For InAs (zinc blende), the pressure should reach 6.2 GPa, give or take 0.1 GPa. The setting varied is the volume per atom, and each run uses RPBE in VASP. Runs are available only at the following settings: 27.489, 27.653, 29.404, 30.629 and 31.242 Å³.

The first calculation is done at 27.653 Å³ and comes out at 5.8 GPa.

So far the result is too low. It is known that a smaller volume means a higher pressure, which points the search toward 27.489 Å³. That run gives 6.1 GPa. This result is close enough to the target of 6.2 GPa, and the search stops after two runs.